Search over pressure for the band gap of ZnS (P6_3mc)

Target: band gap of ZnS (P6_3mc) at 2.270 eV ± 0.010 eV. Variable: pressure. Method PBEsol+D3(BJ), program SIESTA. Before the runs, all structures had been relaxed with PBE. Runs are available only at 0, 1.5, 3 and 4.5 GPa.

First run at 4.5 GPa gives 2.468 eV. Result of the first run is above the target. That run already sat at the limit of the range, so the search can only move one way. 3 GPa gives 2.375 eV. Estimate by straight line: 1.3 GPa. Next run at 1.5 GPa: 2.276 eV. The result is close enough to 2.270 eV. Search ends.